Target: a band gap of 4.948 eV ± 0.010 eV for RbCl (rock salt). Setting varied: pressure. Method: PBE, run in Quantum ESPRESSO 7.5. The accessible settings are limited to 0, 0.5, 1 and 1.5 GPa.

The search starts at 0 GPa, which gives 4.846 eV.
The value from the first run, taken at an end of the range, is too low. This leaves the settings on one side only, and 0.5 GPa comes next, giving 4.946 eV.
The target 4.948 eV is met within the tolerance, and the search ends.